Searching crystals of space group Pnma for a chosen formation energy

A formation energy of -1.897 eV/atom, within 0.100 eV/atom, is wanted from one of 13 crystals of space group Pnma. Calculations with PBE+U in VASP 6.6.1 test the candidates one after another.

As a guide, here is the known mean atomic mass of every candidate.

```
candidate   mean atomic mass (u)
GdZnCu4Au                   96.3
EuHo2O4                     78.0
EuRhSi                      94.3
EuSb2S4                     74.8
CsVO2F2                     42.3
EuSc2PtSi3                  74.5
MnCoAgO4                    40.8
VCdAgO4                     47.9
NaVRhO4                     34.4
CrCoGeO4                    35.4
CdFeBO4                     34.7
EuGaNi2                     84.8
Gd2ErNi                    135.1
```

Earlier results for crystals of space group Pnma link the two properties: a higher mean atomic mass usually means a higher formation energy. We use this to choose.

The first calculation, for EuRhSi, gives a formation energy of -0.674 eV/atom. This lies above the target. We move to a lower mean atomic mass and pick VCdAgO4 (47.9 u). It gives -1.701 eV/atom. A linear estimate from the last two points gives a mean atomic mass of about 39.0 u. Of those left, MnCoAgO4 comes nearest, with 40.8 u. It gives -1.105 eV/atom. With MnCoAgO4, the value moved away from the target. So the mean atomic mass does not settle the result by itself. We keep searching. We need to come down, so we choose NaVRhO4, whose mean atomic mass is lower, at 34.4 u. This gives -1.924 eV/atom. This is the crystal we looked for.